This search looks for the biaxial strain in its plane at which the mean nearest-neighbour distance of WS2 (single layer) equals 2.408 Å, with a tolerance of 0.001 Å. The calculations are done with SevenNet-0 in SevenNet. Calculations are available only at -2, -1, 0, +1 and +2 %.

Run one is made at 0 % and gives 2.421 Å. The current result is too high, and stretching a crystal usually moves its atoms apart. This points to −2 % as the next setting. The run there gives 2.408 Å. With the target at 2.408 Å, the result falls within the tolerance. The search therefore stops.